Screening crystals of space group P-4m2 for a specified minimum direct gap

Of 14 crystals of space group P-4m2, which reaches a minimum direct gap of 3.37 eV, within 0.10 eV? Calculations with PBEsol in VASP 6.6.1 answer this, one candidate at a time.

The table gives the mean nearest-neighbour distance of every candidate from earlier calculations.

```json
[
  {"candidate": "ScBN2", "mean nearest-neighbour distance (Å)": 1.769},
  {"candidate": "Ti2Pt2SiGe", "mean nearest-neighbour distance (Å)": 2.538},
  {"candidate": "CuAgCl2", "mean nearest-neighbour distance (Å)": 2.358},
  {"candidate": "AlB3N4", "mean nearest-neighbour distance (Å)": 1.623},
  {"candidate": "NaCdCuTe2", "mean nearest-neighbour distance (Å)": 2.812},
  {"candidate": "ZnBeTe2", "mean nearest-neighbour distance (Å)": 2.496},
  {"candidate": "TiSi2SnO8", "mean nearest-neighbour distance (Å)": 1.658},
  {"candidate": "YScN2", "mean nearest-neighbour distance (Å)": 2.151},
  {"candidate": "Al3AsP2", "mean nearest-neighbour distance (Å)": 2.389},
  {"candidate": "ZrTiO4", "mean nearest-neighbour distance (Å)": 1.986},
  {"candidate": "ZnCd2HgS4", "mean nearest-neighbour distance (Å)": 2.458},
  {"candidate": "In3AsP2", "mean nearest-neighbour distance (Å)": 2.566},
  {"candidate": "Ga3AsP2", "mean nearest-neighbour distance (Å)": 2.381},
  {"candidate": "MgScGaC2", "mean nearest-neighbour distance (Å)": 2.246}
]
```

Within crystals of space group P-4m2, earlier results show mean nearest-neighbour distance and minimum direct gap mostly moving in opposite directions, a larger mean nearest-neighbour distance with a smaller minimum direct gap. This guides the search. Starting with Al3AsP2 gives a minimum direct gap of 1.34 eV. The value falls short of the target, so the next candidate has a smaller mean nearest-neighbour distance. ScBN2, at 1.769 Å, gives 0.51 eV. The result for ScBN2 moved away from the target, against the rule of thumb, so mean nearest-neighbour distance is not all that counts. To raise the value toward the target, a crystal with a smaller mean nearest-neighbour distance is chosen next: AlB3N4, at 1.623 Å, which gives 3.31 eV. The result is within the tolerance. This crystal is the one sought, found after three runs.